### Finding a crystal with a chosen surface energy among films with (11-20) faces

We have 10 films with (11-20) faces. We want one with a surface energy of 0.8 J/m², give or take 0.1 J/m². Each candidate is calculated in turn, using r2SCAN in VASP.

We already know the mean nearest-neighbour distance of every candidate from earlier calculations. Here they are.

| candidate | crystal structure | film | mean nearest-neighbour distance (Å) |
|---|---|---|---|
| GaIn2Sb2As(11-20) | P3m1 | 8.8 Å | 2.65 |
| MgSiN2(11-20) | R-3m | 4.2 Å | 1.88 |
| CuRhO2(11-20) | R-3m | 7.7 Å | 1.87 |
| In3AsP2(11-20) | P3m1 | 6.3 Å | 2.55 |
| MoSiC2(11-20) | R3m | 9.3 Å | 1.89 |
| NbSiC2(11-20) | R3m | 6.4 Å | 1.89 |
| ZrSiC2(11-20) | R3m | 4.9 Å | 1.93 |
| MgZnSeS(11-20) | P3m1 | 10.0 Å | 2.38 |
| ScBC(11-20) | P6_3/mmc | 8.7 Å | 1.91 |
| MgBe2As2(11-20) | P-3m1 | 11.3 Å | 2.34 |

We can use a trend seen in films with (11-20) faces. Those with a larger mean nearest-neighbour distance mostly have a lower surface energy. Our first calculation is for MoSiC2(11-20). It gives 2.0 J/m². Since the value exceeds the target, the next candidate should have a larger mean nearest-neighbour distance. This is MgBe2As2(11-20), at 2.34 Å, which yields 0.8 J/m². That is our crystal. In total we made two runs.